### Target formation energy in crystals of space group Cm

We look for a formation energy of -2.112 eV/atom, within 0.020 eV/atom, among 8 crystals of space group Cm. Each candidate gets its own r2SCAN+D4 calculation in the unnamed code. The table lists the mean atomic mass of each candidate, which is already known:

```json
[
  {"candidate": "In6TeSe2S3", "mean atomic mass (u)": 89.22},
  {"candidate": "Al2InSb2As", "mean atomic mass (u)": 81.20},
  {"candidate": "GaCdCuS3", "mean atomic mass (u)": 56.98},
  {"candidate": "ZnGaCuS3", "mean atomic mass (u)": 49.14},
  {"candidate": "AlGa2Cd3Bi3Te3", "mean atomic mass (u)": 126.12},
  {"candidate": "Al4SbAs3", "mean atomic mass (u)": 56.81},
  {"candidate": "Ga3Tl3TeSe5", "mean atomic mass (u)": 112.06},
  {"candidate": "AlIn3O6", "mean atomic mass (u)": 46.74}
]
```

We rely on a trend seen in crystals of space group Cm. There, the formation energy is mostly higher when the mean atomic mass is higher. The trend applies only to crystals of space group Cm.

1. In6TeSe2S3 is calculated first and gives -0.661 eV/atom.
2. Above target. We move to a lower mean atomic mass and calculate AlIn3O6, at 46.74 u. This gives -2.101 eV/atom.

This crystal meets the target. No further candidates are needed.